Control of the band gap of CdTe (wurtzite) by way of the pressure

This search looks for the pressure at which the band gap of CdTe (wurtzite) equals 0.800 eV, with a tolerance of 0.006 eV. The calculations are done with PBEsol in GPAW. Only the settings 0, 0.5, 1, 1.5 and 2 GPa can be computed.

At 0 GPa, the starting point, the result is 0.670 eV. A value too low at the extreme setting leaves settings on one side only. Of these, 0.5 GPa comes next. Its result is 0.705 eV. A straight line through the last two runs reaches the target at about 1.86 GPa. The nearest available setting is 2 GPa, which gives 0.799 eV. With the target at 0.800 eV, the result falls within the tolerance. The search therefore stops.